### Finding a crystal with a given ionisation energy among single layers

Our task is to find, among 10 single layers, a crystal with an ionisation energy of 5.51 eV, within 0.09 eV. Each candidate is calculated in turn with RPBE+D3, using VASP. The geometries entering these calculations come from a prior relaxation with PBE+D3(BJ). The table below gives the band gap of every candidate, taken from earlier calculations.

| candidate | band gap (eV) |
|---|---|
| LiBiCl4 | 3.0 |
| MgCdBr2Cl2 | 3.8 |
| ZnCdCl4 | 4.3 |
| Bi2Te3 | 1.1 |
| As2Se3 | 0.8 |
| SiGe2P3 | 1.8 |
| BiSb3Te4Se2 | 0.7 |
| BaSnF4 | 4.1 |
| SnSeS | 1.0 |
| ZnCdBr4 | 3.5 |

Within single layers, earlier results show that a higher ionisation energy is mostly found together with a larger band gap, and we let this guide the choice.

1. For the first candidate, Bi2Te3, the ionisation energy comes to 5.28 eV.
2. As the last result is too low, we pick SiGe2P3, whose band gap of 1.8 eV is larger, and find 5.58 eV.

The search ends with SiGe2P3, whose value of 5.58 eV meets the target after two runs.